The aim is to find, among 12 crystals of space group I-4m2 that contain gallium, a crystal whose Young's modulus comes to 49 GPa within 6 GPa. The Young's modulus of one candidate at a time is calculated with MACE-MPA-0 in MACE.

For each candidate, the volume per atom is already available from earlier calculations and is collected in the table that follows.

```
candidate     volume per atom (Å³)
AlGa2As3                      23.6
Al4GaAs3P2                    22.3
AlGa2P3                       20.8
AlGa2Bi3                      32.7
AlGa2N3                       11.3
Ga3Sb2P                       26.5
AlGa2Sb3                      29.8
MgAl2Ga                       17.9
Ga5As4P                       23.1
ScAl2Ga4InN8                  12.2
Ga5AsP2N2                     17.4
AlGa4As4P                     23.0
```

For crystals of space group I-4m2 that contain gallium, earlier results show that the volume per atom and the Young's modulus mostly move in opposite directions, with a larger volume per atom usually meaning a lower Young's modulus. This pattern guided which candidates were tried.

The first candidate is Al4GaAs3P2, which gives 100 GPa. Being above the target, this calls for a larger volume per atom. The next candidate is therefore Ga3Sb2P, whose volume per atom of 26.5 Å³ leads to 75 GPa. From a straight line through the previous two points, the target should correspond to a volume per atom of about 30.9 Å³. The candidate nearest to this is AlGa2Sb3, with 29.8 Å³, which gives 66 GPa. The result is too high. A crystal with a larger volume per atom is chosen next, namely AlGa2Bi3, with 32.7 Å³, and the calculation gives 47 GPa. With this the search ended, since this crystal meets the target of 49 GPa, after four runs in total.